At what share of Th replaced by Y is the density of ThP2 (Pnma) 6.4 g/cm³, to within 0.2 g/cm³? We find out with PBEsol calculations in the unnamed code. Runs are possible only at 0, 25, 50, 75 and 100 %.

A run at 0 % opens the search with 7.7 g/cm³.

The opening run takes an extreme setting. Its value comes out too high, so only the settings on one side stay in play. Next is 25 %, which gives 7.0 g/cm³.

A straight line through the last two runs reaches the target near 46 %. The nearest available setting is 50 %, which gives 6.3 g/cm³.

That is within the tolerance. The search ends after three runs.

All runs described above appear here in the order of their execution.

| share replaced (%) | density (g/cm³) |
|---|---|
| 0 | 7.7 |
| 25 | 7.0 |
| 50 | 6.3 |